# Electron affinity as a criterion for choosing among films with (100) faces

The question considered here is which of 12 films with (100) faces has an electron affinity of 2.1 eV, within 0.1 eV. The electron affinity is calculated for one candidate at a time with rSCAN in GPAW. These calculations start from structures that had been relaxed with PBEsol.

Previous calculations have established the band gap of all candidates. The values are collected in the table that follows.

\begin{tabular}{lrrr}
\hline
candidate & crystal structure & film & band gap (eV) \\
\hline
CuAsS(100) & Pnma & 11.3 Å & 0.28 \\
GaInTeS(100) & Pmn2\_1 & 8.2 Å & 0.63 \\
GaAlP2(100) & Pmn2\_1 & 7.7 Å & 2.17 \\
Zn3Se2S(100) & Cmc2\_1 & 11.7 Å & 2.69 \\
SiGe(100) & Iba2 & 6.8 Å, H-capped & 0.78 \\
BaLiTeF(100) & P4/nmm & 4.5 Å & 2.56 \\
CsSrBr3(100) & Pnma & 8.4 Å & 4.84 \\
AlGa2As3(100) & Imm2 & 10.1 Å & 1.04 \\
BaCu2S2(100) & I4/mmm & 7.7 Å & 0.69 \\
TiO2(100) & P4\_2/mnm & 4.6 Å & 3.72 \\
HfO2(100) & P4\_2/nmc & 10.7 Å & 4.28 \\
AlGaO3(100) & C2/m & 17.5 Å & 3.90 \\
\hline
\end{tabular}

Within films with (100) faces, earlier calculations show that a smaller electron affinity mostly accompanies a larger band gap. Candidates are chosen with this in mind.

BaLiTeF(100) is calculated first and gives 2.5 eV.

Being too high, this result points to a crystal with a larger band gap. The choice falls on TiO2(100) (3.72 eV), which yields 4.7 eV.

For TiO2(100), the value departs from the target rather than approaching it, which shows that the band gap is not all that matters. The search goes on. Since the value is too high, CsSrBr3(100) is calculated next, its band gap (4.84 eV) being larger. The result is 2.1 eV.

This crystal is the one sought, and the search concludes after three runs.